The task is to find the pressure at which Zn3GeO4 (Cm) has a mean nearest-neighbour distance of 1.9471 Å, to within 0.0008 Å. The calculations use PBE+D3 in CP2K. The calculations can be set up for the following settings and no others: 0, 2, 4, 6 and 8 GPa.

At 8 GPa, the first calculation yields 1.9366 Å. The value so far is too low. Since pressure usually brings the atoms closer together, the next run uses 4 GPa. It gives 1.9454 Å. The direction was right, the step too short. Going further to 0 GPa gives 1.9531 Å. The target is bracketed by 0 GPa and 4 GPa. A run at 2 GPa gives 1.9496 Å. The settings 2 GPa and 4 GPa are neighbours, and the target of 1.9471 Å lies between their results. Neither result is within the tolerance. The closest is 4 GPa, with 1.9454 Å. A straight line between the two results reaches the target at about 3.2 GPa.